### Finding the share of Cl replaced by S that gives YCl (sheet) a chosen density of states near the Fermi level

The question here is at which share of Cl replaced by S the density of states near the Fermi level of YCl (sheet) reaches 0.92 states/eV per atom, within 0.02 states/eV per atom. We answer it with r2SCAN calculations in VASP. The list of possible settings is short: 0, 5.56, 12.5 and 25 %. Nothing outside that list can be run.

Starting at 25 %, we get 0.81 states/eV per atom. Starting at the edge of the available settings gave a value below what we want. Nothing lies past that edge, so the search can only continue inward, with 5.56 %. That run gives 1.01 states/eV per atom.

The linear estimate from the last two runs is about 14.3 %. We take 12.5 %, the nearest setting we have, which gives 0.93 states/eV per atom. Close enough, so no further runs are needed.